Target band gap within crystals of two elements: candidate search

The search covers 9 crystals of two elements, with a target band gap of 1.10 eV and a tolerance of 0.08 eV. Calculations are made with B3LYP in PySCF, one candidate at a time. Structures relaxed beforehand with LDA were used.

Each candidate is listed below together with its known mean atomic mass.

| candidate | mean atomic mass (u) |
|---|---|
| InSb (zinc blende) | 118.3 |
| HgSe (zinc blende) | 139.8 |
| SiGe (Pmma) | 50.4 |
| GaAs (wurtzite) | 72.3 |
| ZnSe (zinc blende) | 72.2 |
| GaN (wurtzite) | 41.9 |
| GaP (wurtzite) | 50.3 |
| AlSb (zinc blende) | 74.4 |
| GaSb (wurtzite) | 95.7 |

In choosing among the candidates, use is made of the observation that, for crystals of two elements, a higher mean atomic mass mostly goes with a smaller band gap.

For SiGe, the first candidate, the band gap comes out as 1.61 eV. Since the value is too high, ZnSe is calculated next for its higher mean atomic mass of 72.2 u. The result is 2.87 eV. The result for ZnSe moved away from the target, against the rule of thumb, so the mean atomic mass is not all that counts. The search is continued. Since the value is too high, InSb is calculated next for its higher mean atomic mass of 118.3 u. The result is 0.93 eV. Since the value is too low, GaSb is calculated next for its lower mean atomic mass of 95.7 u. The result is 1.16 eV. With four runs made in total, this crystal is identified as the one sought.